## Finding the pressure that gives PbAs2S4 (Pnma) a chosen lattice parameter b

For PbAs2S4 (Pnma), the task is to find the pressure at which the lattice parameter b equals 3.725 Å to within 0.005 Å. The runs below are PBE calculations done in GPAW. The set of allowed settings is limited to 0, 2, 4 and 8 GPa.

At 0 GPa, the first run gives a value of 3.758 Å. To correct a value that is too high, we use the fact that pressure usually shortens the lattice parameters. This leads to 2 GPa, and the run gives 3.728 Å. With this result close enough to 3.725 Å, the search ends after two runs.